Using CP2K 2026.2 with PBE, the search determines the strain along [100] under uniaxial stress at which the uniaxial stress of TiAlCoPt (Pmmm) equals 2.69 GPa, within a tolerance of 0.20 GPa. Calculations are limited to a fixed set of settings, namely -2, -1, +1 and +2 %.

Starting at +1 %, the workflow obtains 1.27 GPa.

The value obtained so far is too low. Because more stretching needs more tensile stress, the search moves to +2 %, which gives 2.80 GPa. Since the result falls inside the tolerance, the search is complete after two runs.